Which of the crystals of four elements has the wanted elastic constant C33

We seek, among 9 crystals of four elements, one with an elastic constant C33 of 195.71 GPa (tolerance 10.00 GPa). Candidates are calculated one by one with PET-MAD-S 1.6 in UPET 0.3.1.

From earlier calculations, the mean nearest-neighbour distances of the candidates are as follows.

| candidate | mean nearest-neighbour distance (Å) |
|---|---|
| TiNb4C2N3 (R-3m) | 2.1850 |
| Mg6TeSeS4 (P3m1) | 2.4861 |
| AlGa3TlP5 (R3m) | 2.3825 |
| Sc2Al2InN5 (R-3m) | 2.1470 |
| Al3Ga3Sb5P (P3m1) | 2.5848 |
| Sc4AlGa3N8 (P-4) | 1.9821 |
| Al5As2P2N (R3m) | 2.2517 |
| HfNbVN3 (I4mm) | 2.1067 |
| Mg3ZnTe3Se (R3m) | 2.6603 |

Earlier results for crystals of four elements show that those with a larger mean nearest-neighbour distance mostly have a lower elastic constant C33. This guides the choice. The first candidate is Al3Ga3Sb5P. Its elastic constant C33 comes out at 116.59 GPa. The result is too low, so a crystal with a smaller mean nearest-neighbour distance comes next: Mg6TeSeS4, with a mean nearest-neighbour distance of 2.4861 Å. It gives 88.51 GPa. For Mg6TeSeS4 the value moved the wrong way, so the mean nearest-neighbour distance is clearly not the only factor. The search carries on. Since the value falls short of the target, we choose a smaller mean nearest-neighbour distance: AlGa3TlP5 (2.3825 Å), which gives 155.39 GPa. A straight line through the last two results puts the target at a mean nearest-neighbour distance of about 2.3200 Å. Of those left, Al5As2P2N is nearest (2.2517 Å) and gives 196.39 GPa. We have found the crystal matching 195.71 GPa, after four runs.